The goal is a maximum atomic spin moment of 0.716 μB, within 0.100 μB, among 11 crystals of space group I4/mmm. The candidates are calculated one by one with PBEsol in GPAW. These calculations start from structures that had already been relaxed with PBE. Earlier calculations already give the density of states near the Fermi level of each candidate, as listed in the table below.

| candidate | DOS within 0.2 eV of the Fermi level (states/eV per atom) |
|---|---|
| MgFe2B2 | 0.5 |
| Co2Au | 0.9 |
| Sr2CrO4 | 0.4 |
| FePd3 | 0.7 |
| SrCr2As2 | 0.7 |
| Mn2Au | 0.7 |
| LaCo2As2 | 0.6 |
| CsMn2P2 | 0.7 |
| BaCr2As2 | 0.8 |
| Sr2RhO4 | 0.5 |
| LuFe2B2 | 0.6 |

Among crystals of space group I4/mmm, a higher density of states near the Fermi level has mostly gone together with a larger maximum atomic spin moment in earlier results. We use this to choose the next candidate.

1. The first candidate is BaCr2As2, and its maximum atomic spin moment comes out as 2.152 μB.
2. The target lies below this value. The next crystal should have a lower density of states near the Fermi level, and LaCo2As2, at 0.6 states/eV per atom, is chosen. Its result is 0.778 μB.

This crystal meets the tolerance, and the search closes after two runs.